This section describes a search among 10 crystals of space group Pmm2 that contain sulfur for a band gap of 2.686 eV (tolerance 0.050 eV). Candidates were calculated sequentially with HSE06@PBE in GPAW. The crystal structures had previously been relaxed with PBEsol. The mean atomic mass of each candidate is already known and is listed below.

\begin{tabular}{lr}
\hline
candidate & mean atomic mass (u) \\
\hline
Mg3CdTe2SeS & 69 \\
MgZr2PbS6 & 61 \\
Cd4Te2SeS & 102 \\
RbYSO & 56 \\
MgCdSeS & 62 \\
Cd6Te2SeS3 & 92 \\
CaZr2PbS6 & 62 \\
Mg6Te2SeS3 & 48 \\
Zr3HfS8 & 59 \\
SrZr2PbS6 & 67 \\
\hline
\end{tabular}

Among crystals of space group Pmm2 that contain sulfur, a higher mean atomic mass has in earlier results mostly gone with a smaller band gap. The selection of candidates was guided accordingly.

1. The first calculation, for Cd6Te2SeS3, yields a band gap of 1.304 eV.
2. Since the result is too low, a candidate with a lower mean atomic mass was selected, namely Mg6Te2SeS3 (48 u), which gives 2.703 eV.

This crystal meets the requirement, and no further candidates were examined.